A crystal with a target transverse speed of sound among crystals of space group Amm2

The aim is to find which of 13 crystals of space group Amm2 has a transverse speed of sound of 2.34 km/s, within 0.08 km/s. The transverse speed of sound is calculated for one candidate at a time, with SevenNet-0 in SevenNet.

The candidates are listed below together with their mean nearest-neighbour distance. Each value is taken from earlier calculations.

```
candidate    mean nearest-neighbour distance (Å)
Mg3CdH6F2                                  1.929
ZrHfS3O                                    2.325
Nb3Mo2CN4                                  2.225
Ti4Ga2FeCo5                                2.471
MgZnSi4O10                                 1.747
Sr5CaGeSnO2                                2.691
Ti3Co2PdGe3                                2.474
Mg3CdCu4O8                                 2.000
Ga3InSbAs3                                 2.535
Ba2TiPbO6                                  2.150
SrCaTa2O6                                  2.156
Sr2NbBiO6                                  2.051
HfTaNbN3                                   2.255
```

Within crystals of space group Amm2, earlier results show a trend. Those whose mean nearest-neighbour distance is larger mostly have a transverse speed of sound that is lower. This trend guides which candidate is taken next. The search starts with Sr5CaGeSnO2, which gives 2.25 km/s. A result that is too low calls for a smaller mean nearest-neighbour distance. The candidate Ga3InSbAs3 has 2.535 Å. It yields 1.96 km/s. The result for Ga3InSbAs3 moved away from the target, against the rule of thumb. The mean nearest-neighbour distance is therefore not all that counts. Being below the target, this calls for a candidate with a smaller mean nearest-neighbour distance. Ti4Ga2FeCo5, at 2.471 Å, gives 2.45 km/s. A straight line through the last two results puts the target at a mean nearest-neighbour distance of about 2.485 Å. Of the crystals left, Ti3Co2PdGe3 comes nearest (2.474 Å) and gives 2.29 km/s. With this result, the target of 2.34 km/s is met within the tolerance. The crystal sought has thus been found.